Screening crystals of three elements for a given effective electron mass

The aim is to find which of 15 crystals of three elements has an effective electron mass of 0.63 mₑ, to within 0.02 mₑ. The effective electron mass is calculated for one candidate at a time with LDA in CP2K. Earlier calculations give the following values of band gap for the candidates.

| candidate | band gap (eV) |
|---|---|
| Al8P7N (R3m) | 0.8 |
| MgSiN2 (P3m1) | 1.8 |
| B4PN3 (P-43m) | 1.7 |
| Ga3InP4 (R3m) | 0.9 |
| Zn4HgTe5 (R3m) | 0.6 |
| Zn4TeSe3 (Cm) | 0.8 |
| In2PBr (R3m) | 1.1 |
| Ca3SO6 (P2_1/m) | 3.5 |
| Al2TlP3 (I-4m2) | 1.1 |
| Sc2Ge2O5 (P-3m1) | 0.9 |
| Y2Ga5N7 (R-3m) | 0.8 |
| ZrSiO4 (F-43m) | 4.9 |
| In2SeS (P2_1/m) | 0.5 |
| Hg3Pb2Se5 (I-4m2) | 0.3 |
| RbCaBr3 (cubic perovskite) | 3.9 |

Previous results show a tendency, within crystals of three elements, for a larger band gap to go with a larger effective electron mass. This informs the order in which candidates are examined. First to be calculated is In2SeS, with an effective electron mass of 0.22 mₑ. This is too low, so a crystal with a larger band gap comes next: RbCaBr3, whose band gap is 3.9 eV. It gives 0.33 mₑ. Since the result is below the target, ZrSiO4 is chosen next for its larger band gap of 4.9 eV. Its result is 0.63 mₑ. The result is within tolerance of the target, which identifies this as the crystal sought.